### Which of the crystals that contain lead has the wanted minimum direct gap

The target is a minimum direct gap of 1.2 eV, with a tolerance of 0.1 eV. The candidates are 10 crystals that contain lead. The minimum direct gap comes from r2SCAN calculations in VASP, one crystal at a time. PBEsol was used for the preceding structure relaxation. Each candidate is listed below with its mean atomic mass, which is already known.

```
candidate   structure  mean atomic mass (u)
LiPbBO4           I-4                  41.3
CdPbTeSe          R3m                 131.5
Ga2HgPb2O6       R-3m                  77.3
CsPbBrCl2      P4/mmm                  98.2
BaZr2PbO6      P4/mmm                  62.3
ZrSn2PbO6       Fm-3m                  63.2
NbAlPb2O6        Pmm2                  63.0
MgPbSeS           R3m                  85.6
ZnPbS2             Cm                  84.2
ZrTiGePbO6       Pmm2                  51.5
```

Earlier data on crystals that contain lead link the mean atomic mass to the minimum direct gap. A higher mean atomic mass there mostly means a smaller minimum direct gap. This directs the search.

First candidate: ZrSn2PbO6, with a minimum direct gap of 2.2 eV. This is too high. A crystal with a higher mean atomic mass is next: CsPbBrCl2, with 98.2 u. It gives 2.0 eV. Too high. CdPbTeSe is chosen next for its higher mean atomic mass of 131.5 u. The result is 1.2 eV. That is close enough to 1.2 eV. This crystal is the one looked for.